## Setting the density of LiGa4Fe6 (R-3m) by varying the biaxial strain in the (0001) plane

At which biaxial strain in the (0001) plane does the density of LiGa4Fe6 (R-3m) reach 7.11 g/cm³, within 0.03 g/cm³? Calculations with MACE-MPA-0 in MACE answer this. Runs can only be done at -4.5, -3, -1.5 and 0 %. Nothing in between is available.

A first run at -3 % gives a value of 7.35 g/cm³. So far the result is too high. It is known that stretching a crystal usually lowers its density. This points to -1.5 % as the next setting, and it gives 7.18 g/cm³. The value moved toward the target without reaching it. Going further, to 0 %, gives 7.01 g/cm³. Settings -1.5 % and 0 % are neighbours, and their results enclose 7.11 g/cm³. Both miss the tolerance. The best available choice is -1.5 %, giving 7.18 g/cm³, while a straight line between the two results crosses the target at about -0.9 %.